**Screening crystals with the rock-salt structure for a target Young's modulus**

The task is to find, among 10 crystals with the rock-salt structure, a crystal whose Young's modulus is 173.3 GPa to within 20.0 GPa. The Young's modulus is computed with rVV10 in VASP 6.6.1, one crystal after another.

The mean nearest-neighbour distance of every candidate is already known from previous calculations. The values are collected here:

```json
[
  {"candidate": "HfC", "mean nearest-neighbour distance (Å)": 2.339},
  {"candidate": "SnO", "mean nearest-neighbour distance (Å)": 2.575},
  {"candidate": "TaC", "mean nearest-neighbour distance (Å)": 2.256},
  {"candidate": "ThN", "mean nearest-neighbour distance (Å)": 2.612},
  {"candidate": "ZrC", "mean nearest-neighbour distance (Å)": 2.371},
  {"candidate": "GeSe", "mean nearest-neighbour distance (Å)": 2.872},
  {"candidate": "TiC", "mean nearest-neighbour distance (Å)": 2.179},
  {"candidate": "VC", "mean nearest-neighbour distance (Å)": 2.093},
  {"candidate": "LaN", "mean nearest-neighbour distance (Å)": 2.671},
  {"candidate": "PbS", "mean nearest-neighbour distance (Å)": 3.014}
]
```

In earlier work on crystals with the rock-salt structure, crystals with a larger mean nearest-neighbour distance mostly had a lower Young's modulus. We rely on this trend, within crystals with the rock-salt structure, to pick the next candidate.

Starting with ThN, we find a Young's modulus of 222.7 GPa. The value exceeds the target, so LaN, with a larger mean nearest-neighbour distance of 2.671 Å, comes next and gives 172.7 GPa. This is the crystal that meets the target of 173.3 GPa, so the search is complete.